We look for a band gap of 0.63 eV, within 0.04 eV, among 10 crystals of space group Cm that contain antimony. Each candidate is calculated separately. The method is r2SCAN, the program VASP. The structures used here come from an earlier relaxation with PBEsol.

We start from the mean atomic mass, which is known for all candidates:

```
candidate      mean atomic mass (u)
In2SbN                           91
Ge2BiSbTe2Se3                   108
NbSb3O10                         44
Al2GaSb2As                       74
Sb6Se5C5                         74
Bi3SbTe3Se3                     137
AlInB2Sb4                        81
Al3Ga3Sb2P4                      55
AlGa2Sb3                         89
Bi2Sb2P3I3                      114
```

Earlier results hold a useful hint for crystals of space group Cm that contain antimony. Those with a higher mean atomic mass tend to have a smaller band gap. So the mean atomic mass guides the search.

First we calculate Bi2Sb2P3I3. Its band gap is 0.00 eV.

This lies below the target. So we move to a lower mean atomic mass. AlGa2Sb3 has 89 u and gives 0.62 eV.

This is the crystal we want. It took two runs to find it.